Search over biaxial strain in the (0001) plane for the mean nearest-neighbour distance of Ti3Ga (P6_3/mmc)

Goal: find the biaxial strain in the (0001) plane at which the mean nearest-neighbour distance of Ti3Ga (P6_3/mmc) reaches 2.740 Å, within 0.003 Å. Calculations with PBEsol in VASP. The grid of settings is fixed at -1.5, -0.75, 0, +0.75 and +1.5 %, so every run has to use one of these.

At 0 % the result is 2.758 Å.

As stretching a crystal usually moves its atoms apart, a value that is too high calls for a step toward -0.75 %. That run gives 2.742 Å.

Close enough to the target of 2.740 Å. Search finished.